# A target band gap among crystals that contain magnesium

Here the target is a band gap of 2.35 eV, within 0.20 eV. There are 9 crystals that contain magnesium to choose from. We work through them one at a time with LDA in FLEUR. Before these calculations, each crystal structure had been relaxed with r2SCAN. The known values of mean atomic mass for the candidates are as follows.

```
candidate     structure  mean atomic mass (u)
MgTe           wurtzite                  76.0
MgMoN2         P6_3/mmc                  37.1
MgH2             rutile                   8.8
Mg3Bi2            P-3m1                  98.2
Mg2Pd      antifluorite                  51.7
MgZn4O5            C2/m                  36.6
NaLiMg2F6          Amm2                  19.3
MgZnSi     half-Heusler                  39.3
MgZn3F8            Immm                  31.0
```

Among crystals that contain magnesium, a higher mean atomic mass mostly goes with a smaller band gap. We use this to choose the next candidate.

First up is MgH2, with a result of 3.39 eV. Too high. The next candidate should have a higher mean atomic mass. We take NaLiMg2F6 (19.3 u), which gives 6.90 eV. NaLiMg2F6 does not follow the rule of thumb. Its result is further from the target. Other things besides the mean atomic mass matter, so we press on. A higher mean atomic mass should bring the value down. So we try MgTe, at 76.0 u. The result is 2.23 eV. So this crystal is the one sought. We stop here.